The question addressed here is what share of Sb replaced by P gives YSb (rock salt) a mean nearest-neighbour distance of 2.8359 Å, within 0.0030 Å. It is answered by a sequence of MACE-MPA-0 calculations in MACE 0.3.16. Calculations are available only at the following settings: 0, 33.3, 66.7 and 100 %.

A first calculation at 66.7 % returns 2.8431 Å.

As the result exceeds the target and the direction of change is not yet known, a further run follows at 33.3 %, giving 2.9481 Å.

Since the value moved away from the target, the next setting, 100 %, is chosen on the other side. The result is 2.8347 Å.

The result is within the tolerance, so no further run is needed. In total, three runs were made.